The Fermi velocity of VNi2 (Immm) was calculated with VASP 6.6.1 at the PBEsol level for several values of the strain along [100] under uniaxial stress, until a value of 3.21 ×10⁵ m/s was reached within 0.02 ×10⁵ m/s. The available settings are restricted to 0, +1.5, +3 and +4.5 %.

A first run at 0 % gave 3.50 ×10⁵ m/s.

The first run sat at the edge of the available settings and exceeded the target. The search therefore moved inward to +1.5 %, where the result was 3.35 ×10⁵ m/s.

The target is reached at about +2.9 % according to a straight line through the last two results. At +3 %, the closest available setting, 3.20 ×10⁵ m/s was found.

This is within the tolerance, and the search was therefore ended.